### The mean nearest-neighbour distance of LaAgO2 (P-6m2) as a function of the biaxial strain in the (0001) plane

Using UPET 0.3.1 with PET-OMat-S, runs at several settings were made to find the biaxial strain in the (0001) plane at which the mean nearest-neighbour distance of LaAgO2 (P-6m2) is 2.322 Å, within 0.004 Å. Only the settings -4.5, -3, -1.5 and 0 % were available for the runs.

I started with a run at 0 %, which gives 2.398 Å. It is known that stretching a crystal usually moves its atoms apart. As the current value was too high, this pointed towards -1.5 %, and that run returned 2.394 Å. Because the last step was in the right direction but too small, -3 % was tried next, further along, and it gives 2.358 Å. A straight line through the last two runs reaches the target at about -4.5 %, so the next run was made at the nearest available setting, -4.5 %, which gives 2.321 Å. This is close enough to the target of 2.322 Å, so the search ended after four runs.